Finding the pressure that gives LaB6 (Pm-3m) a desired mean nearest-neighbour distance

The question addressed here is at which pressure the mean nearest-neighbour distance of LaB6 (Pm-3m) reaches 1.825 Å, within 0.002 Å, and it is answered by r2SCAN calculations in the unnamed code. Calculations are available only at 0, 2.5, 5 and 10 GPa, so the answer can be given only in terms of these settings.

The first setting tried is 0 GPa, which gives 1.860 Å.

The present value is too high. Given that pressure usually brings the atoms closer together, the appropriate step is towards 2.5 GPa, and the run at that setting returned 1.850 Å.

A straight line through the last two runs reaches the target at about 8.8 GPa. The nearest available setting is 10 GPa, which gives 1.824 Å.

This falls within the tolerance around the target of 1.825 Å, so the search closes after three runs.